### Search over biaxial strain in the (001) plane for a given mean nearest-neighbour distance of BaAl4 (I4/mmm)

The question is at which biaxial strain in the (001) plane the mean nearest-neighbour distance of BaAl4 (I4/mmm) comes to 2.858 Å, within 0.001 Å. The runs use SCAN in VASP. The available settings are -1.5, -0.75, 0, +0.75 and +1.5 %. No other setting can be run.

Start at 0 %. The run gives 2.860 Å. The value is too high. We know that stretching a crystal usually moves its atoms apart. So we move to −1.5 %. The result is 2.846 Å.

Since the target lies between the results at −1.5 % and 0 %, the next run is at −0.75 %. It gives 2.854 Å. Between −0.75 % and 0 % there is no further setting. The target 2.858 Å lies between their results. Neither is within the tolerance. We report 0 % as the closest, with 2.860 Å. A straight line through the two results gives about −0.25 %.